Which of these 12 crystals that contain bismuth has a band gap of 2.5 eV, within 0.1 eV? We calculate the band gap one candidate at a time with WC in GPAW. The crystal structures were relaxed beforehand with PBE, a different method from the one used here. For all candidates the mean atomic mass is known in advance:

<table>
<tr><th>candidate</th><th>mean atomic mass (u)</th></tr>
<tr><td>LaGa2BiO6 (P4/mmm)</td><td>58.33</td></tr>
<tr><td>Ca4BiPO (I4mm)</td><td>59.47</td></tr>
<tr><td>Ga5Bi3P2 (Imm2)</td><td>103.75</td></tr>
<tr><td>BiF3 (Pnma)</td><td>66.49</td></tr>
<tr><td>InBiO2 (P6_3/mmc)</td><td>88.95</td></tr>
<tr><td>BiSbTe3 (Cc)</td><td>142.71</td></tr>
<tr><td>LiZrTiBiO6 (Cm)</td><td>45.10</td></tr>
<tr><td>K2AgBi (Cmcm)</td><td>98.76</td></tr>
<tr><td>Sr2TiBiSe6 (P4/mmm)</td><td>90.59</td></tr>
<tr><td>BiVO4 (I4_1/amd)</td><td>53.99</td></tr>
<tr><td>Bi3Sb (Cm)</td><td>187.17</td></tr>
<tr><td>GaBiO4 (P3_121)</td><td>57.12</td></tr>
</table>

The choice follows a trend seen for crystals that contain bismuth. Earlier results show that a higher mean atomic mass mostly comes with a smaller band gap.

First up is InBiO2, which gives 0.0 eV. Since that is too low, we choose LiZrTiBiO6, with a lower mean atomic mass of 45.10 u, and obtain 2.9 eV. Fit a straight line to the last two results and the target falls at a mean atomic mass of roughly 51.15 u. We take BiVO4, with 53.99 u, and get 2.6 eV. So this crystal is the one we were looking for.